The aim is the biaxial strain in the (111) plane giving CdS (zinc blende) a minimum direct gap of 2.45 eV, within 0.02 eV, found by TASK calculations in GPAW 26.7.0. Before these calculations, the structures were relaxed with r2SCAN. The runs are restricted to 0, +1, +2 and +3 %.

Initially, at 0 %, the value is 2.55 eV. Since the result at the extreme setting was already too high, the search continues on the one remaining side with +2 %, which gives 2.40 eV. By a straight line through the two latest runs, the target lies at about +1.3 %, so +1 % is next, giving 2.48 eV. The search finds no suitable setting. Results for +1 % and +2 %, which are neighbours, bracket 2.45 eV without either falling within the tolerance. Interpolating linearly between them gives about +1.4 %, while the closest actual setting is +1 %, at 2.48 eV.